Calculations with PET-OMat-S in UPET 0.3.1 are used to find the pressure at which ZrHfTi2Si4 (Pmmm) has a density of 6.5 g/cm³, within 0.1 g/cm³. Only the settings 0, 5, 10 and 20 GPa are available for runs.

A first run is made at 0 GPa and gives 6.0 g/cm³. Because pressure raises the density, and the value so far is too low, the search was moved to 5 GPa. A value of 6.3 g/cm³ was found. A linear estimate from the last two runs places the target at about 8.3 GPa. The run is made at 10 GPa, the nearest available setting, and gives 6.5 g/cm³. With this, 6.5 g/cm³ is reached within the tolerance, and no further setting is tried.